Step by step: screening crystals that contain selenium for their Fermi velocity

Here we search 13 crystals that contain selenium for one with a Fermi velocity of 4.055 ×10⁵ m/s, with a tolerance of 0.100 ×10⁵ m/s. Each step is a PBEsol calculation in VASP for a single candidate. The table below lists the mean nearest-neighbour distance of each candidate, taken from earlier calculations.

| candidate | structure | mean nearest-neighbour distance (Å) |
|---|---|---|
| TiSnSe | P3m1 | 2.6274 |
| CrGeTeSe | R3m | 2.7219 |
| InAgSe2 | R3m | 2.5759 |
| RbCeSeO | Pmm2 | 2.5446 |
| Sc2GeSe | R-3m | 2.7018 |
| AuSbSeS | Amm2 | 2.6389 |
| Nb2SeS | P-6m2 | 2.5235 |
| CrCdSe2 | R3m | 2.5168 |
| Zr2SeN | R-3m | 2.4038 |
| MgCuSe2 | P-6m2 | 2.5107 |
| CuGeTeSe | P4/mmm | 2.6969 |
| HgGeTeSe | P4/mmm | 2.8805 |
| VAuSeO | Pmm2 | 2.1394 |

For crystals that contain selenium, earlier results suggest that a larger mean nearest-neighbour distance usually goes with a higher Fermi velocity. This helps us decide which candidate to try.

The first candidate is InAgSe2, and its Fermi velocity comes out as 2.932 ×10⁵ m/s. Too low. The next candidate should have a larger mean nearest-neighbour distance, so we take CuGeTeSe, at 2.6969 Å, and get 6.373 ×10⁵ m/s. If the mean nearest-neighbour distance and the result were linked by a straight line, the target would sit at about 2.6154 Å. We choose TiSnSe, whose mean nearest-neighbour distance of 2.6274 Å is closest, and get 4.105 ×10⁵ m/s. This crystal matches the target closely enough, and the search is complete.